Selecting from films that contain germanium by electron affinity

Target: an electron affinity of 4.751 eV, within 0.050 eV, among 13 films that contain germanium. Candidates are run one by one with LDA in GPAW 26.7.0.

The table lists the mean nearest-neighbour distance of every candidate, taken from earlier calculations.

```
candidate,crystal structure,film,mean nearest-neighbour distance (Å)
SiGeN2O(010),Cc,11.2 Å,1.6857
Si2GeC(100),Pmn2_1,10.1 Å,1.9816
HfGeO4(100),Cmmm,12.9 Å,1.8950
GeTe(100),–,"12 Å, Ge at the surface",2.7352
Cs2GeCl6(111),Fm-3m,22.8 Å,2.5583
Ge2SnTe2Se(11-20),P3m1,4.1 Å,2.6590
Zn2Ge2As3P(110),–,"8 Å, P at the surface",2.3427
Ge3N4(0001),P6_3/m,7.7 Å,1.7964
ZnGeN2(100),Pna2_1,13.5 Å,1.8509
GeSe2(010),Fdd2,21.3 Å,2.3620
Ge5Te4S(010),Cm,6.1 Å,2.5770
Ge2SiN4(010),P2_1/m,6.0 Å,1.7228
BeGeAs2(11-20),R3m,3.8 Å,2.2265
```

Earlier results show a pattern for films that contain germanium. Those with a larger mean nearest-neighbour distance mostly have a smaller electron affinity, which guides the next pick.

1. The first candidate is Ge2SnTe2Se(11-20). Its electron affinity comes out at 4.182 eV.
2. Too low. Next comes GeSe2(010), with a smaller mean nearest-neighbour distance of 2.3620 Å, giving 4.593 eV.
3. A linear estimate gives a mean nearest-neighbour distance of about 2.2478 Å. The closest remaining candidate is BeGeAs2(11-20), at 2.2265 Å, with 4.658 eV.
4. On a straight line through the last two points, the target lies near a mean nearest-neighbour distance of 2.0326 Å. Si2GeC(100) (1.9816 Å) is nearest and yields 4.780 eV.

The match to 4.751 eV identifies this crystal as the one sought. Four runs were made in all.